Which of 9 crystals of space group C2/m has a transverse speed of sound of 1.4 km/s, within 0.1 km/s? Calculations with SevenNet-l3i5 in SevenNet 0.13.0 are run for one candidate at a time.

For each candidate the mean atomic mass is known in advance, as listed below.

```json
[
  {"candidate": "Y6ScGaN8", "mean atomic mass (u)": 48},
  {"candidate": "NaAu7O4", "mean atomic mass (u)": 122},
  {"candidate": "Mg2TiGeO6", "mean atomic mass (u)": 27},
  {"candidate": "Lu3In2P5", "mean atomic mass (u)": 91},
  {"candidate": "IrGe", "mean atomic mass (u)": 132},
  {"candidate": "NiCuAg2Sn4", "mean atomic mass (u)": 102},
  {"candidate": "ScInCu2O4", "mean atomic mass (u)": 44},
  {"candidate": "TaPb2AsS6", "mean atomic mass (u)": 86},
  {"candidate": "RbSrFe4As4", "mean atomic mass (u)": 70}
]
```

For crystals of space group C2/m, the transverse speed of sound has mostly decreased as the mean atomic mass increased in earlier results. The choice of the next candidate follows this pattern.

The search starts with Lu3In2P5, which gives 2.1 km/s. The result is above the target. Moving to a higher mean atomic mass leads to NiCuAg2Sn4, whose mean atomic mass is 102 u. The calculation gives 1.4 km/s. With this result the sought crystal is found. The search is complete.